Al3In2P5 (R3m): finding the biaxial strain in the (10-10) plane that gives a chosen density

For Al3In2P5 (R3m), the density depends on the biaxial strain in the (10-10) plane. Runs with PBEsol in VASP are used to find where it equals 3.524 g/cm³, within 0.007 g/cm³. Runs are possible at -1.5, -0.75, 0, +0.75 and +1.5 % and at no other setting.

The first run, at 0 %, gives 3.458 g/cm³.

The value so far is too low. It is known that stretching a crystal usually lowers its density. The next setting is therefore -0.75 %, on the side this points to. It gives 3.490 g/cm³.

By a linear estimate, the target lies at about -1.55 %. The closest setting we can use is -1.5 %, which gives 3.524 g/cm³.

This lies within the tolerance. The search ends here.